We sought the share of Ge replaced by Sn at which the in-plane Young's modulus of GeC (single layer) reaches 121.3 N/m, within 2.0 N/m, using PBE calculations in CP2K. Only the settings 0, 25, 50, 75 and 100 % are accessible in the present set of runs.

Starting from 100 %, we obtain 99.2 N/m.

50 % was tried next, because the first run, made at the end of the range of settings, gave a value that was too low and left candidates on one side only. It gave 116.1 N/m.

The linear estimate from the last two runs is about 35 %. Choosing the nearest setting, 25 %, gives 127.2 N/m.

Linear interpolation between the results for the adjacent settings 25 % and 50 % reaches the target of 121.3 N/m at about 38 %, but no available setting lies there. Both results fall outside the tolerance, and the closer one, 116.1 N/m, belongs to 50 %.